# Which biaxial strain in the (001) plane gives SiGeO4 (Cmmm) the desired band gap

Target: a band gap of 2.93 eV for SiGeO4 (Cmmm), within 0.02 eV. Setting: biaxial strain in the (001) plane. Method: PBEsol in GPAW 26.7.0. Calculations are available only at -2.25, -1.5, -0.75 and 0 %.

The search begins at 0 %, with a result of 2.82 eV. The search began at an end of the available settings. That result falls short of the target. The next candidate is −1.5 %, on the only side left. It yields 3.03 eV. A straight line through the last two runs reaches the target at about −0.79 %. The nearest available setting is −0.75 %. It gives 2.92 eV. This value is close enough to 2.93 eV. The search is complete after three runs.